We look for a crystal with a band gap of 1.93 eV, within 0.10 eV, among 12 crystals with the zinc-blende structure. Each candidate is calculated separately with LDA, using FLEUR MaX-R8.1. The crystal structures used here had been relaxed beforehand with PBEsol. The following table lists the candidates together with their known mean atomic mass.

| candidate | mean atomic mass (u) |
|---|---|
| HfC | 95 |
| SiC | 20 |
| CrGe | 62 |
| MgS | 28 |
| ZnS | 49 |
| ScN | 29 |
| MgTe | 76 |
| BeSe | 44 |
| InP | 73 |
| MgSe | 52 |
| PbTe | 167 |
| MoC | 54 |

Among crystals with the zinc-blende structure, a higher mean atomic mass has mostly gone together with a smaller band gap in earlier results, and the search uses this as a guide.

The first calculation, for BeSe, yields a band gap of 2.46 eV. The result lies above the target, so the next choice is CrGe, with a higher mean atomic mass of 62 u. This gives 0.00 eV. A straight line through the last two results puts the target at a mean atomic mass of about 48 u. Of the crystals left, ZnS comes nearest (49 u), and it gives 1.96 eV. Its result matches the target of 1.93 eV within the tolerance, so the search stops after three runs with this crystal.